The task is to find the pressure at which NbN (NiAs type) has a mean nearest-neighbour distance of 2.202 Å, within 0.002 Å. I use PET-MAD-S 1.6 in UPET 0.3.1 for the calculations. For this exercise, runs are possible at 0, 4, 8 and 12 GPa only.

I start at 0 GPa and get 2.215 Å. The value so far is too high. Since pressure usually brings the atoms closer together, I know which side to search on, and I try 4 GPa next. It gives 2.202 Å. That is within the tolerance, which ends the search.